Goal: find the share of N replaced by B that gives WN (WC type) a lattice parameter c of 2.878 Å, to within 0.001 Å. Each run is a PBEsol calculation in the unnamed code. The search is limited to 0, 3.7, 5.56 and 12.5 %. Runs at other settings are not possible.

Starting at 3.7 % yields 2.868 Å. The value is too low, but the direction is not yet known. A second run at 5.56 % gives 2.866 Å. Going this way does not help. At 0 %, on the other side, the result is 2.878 Å. This lies within the tolerance of the target. The search took three runs.